Task: find which of 12 crystals that contain gallium has an effective electron mass of 0.165 mₑ, within 0.010 mₑ. The effective electron mass is calculated for one candidate at a time with PBE+D3 in SIESTA 5.4.2. From earlier calculations, the candidates have the following values of band gap:

```
candidate	structure	band gap (eV)
AlGaAg2Te4	I-4	0.763
Zn2GaAgO4	P2/m	0.597
GaInP2	Cm	0.989
Ga3AlN4	Pm	2.335
La2AlGaO6	C2/m	3.859
LiGaTe2	I-42d	1.666
Ga2In2Se3S	Cm	0.435
Ga4TeSeS2	P3m1	0.397
GaInS2	R3m	0.883
AlGaInP3	Cm	1.111
Al2GaInSiO8	Cm	2.279
Lu2AlGaO6	R3	4.124
```

Within crystals that contain gallium, candidates with a larger band gap have mostly shown a larger effective electron mass in earlier results, which directs the selection.

1. The search starts with Ga4TeSeS2, whose effective electron mass comes out as 0.134 mₑ.
2. This is too low, so the next candidate has a larger band gap: AlGaAg2Te4, with 0.763 eV. It gives 0.087 mₑ.
3. For AlGaAg2Te4, the result moved the wrong way despite its band gap, so the rule of thumb is not exact. The search goes on. To raise the result, AlGaInP3 is tried, with a larger band gap of 1.111 eV. It gives 0.163 mₑ.

The search stops here, since this crystal matches 0.165 mₑ.